Which of 8 crystals that contain antimony has a band gap of 1.492 eV, within 0.050 eV? Candidates are calculated one after another with r2SCAN0 in VASP. Structural relaxation preceded these calculations and was done with PBE.

For every candidate the mean atomic mass is already available:

```
candidate  structure  mean atomic mass (u)
AlGaBiSb        Pmm2                   107
GaAlSb2         P3m1                    85
Ga3SbP2         Imm2                    65
Sr3SbN         Pm-3m                    80
GaIn2Sb3       I-4m2                   111
Al2GaSb3          Cm                    81
Ag5HgSbO6      P-31c                    74
Ga2SbAs        P-4m2                    84
```

For crystals that contain antimony, earlier results show that the band gap is mostly smaller where the mean atomic mass is higher. This rule guides which candidate comes next.

1. The first candidate is Ga3SbP2, with a band gap of 2.225 eV.
2. With the result too high, GaAlSb2 is chosen for its higher mean atomic mass of 85 u. It returns 1.727 eV.
3. Since the result exceeds the target, AlGaBiSb follows, its mean atomic mass being higher at 107 u. The result is 0.200 eV.

No match was found. Judging by the results gathered and the rule used to steer the search, the expected mean atomic mass lies between 85 u and 107 u, but none of the candidates not yet tried falls within it. Of the crystals computed, GaAlSb2 came closest, at 1.727 eV.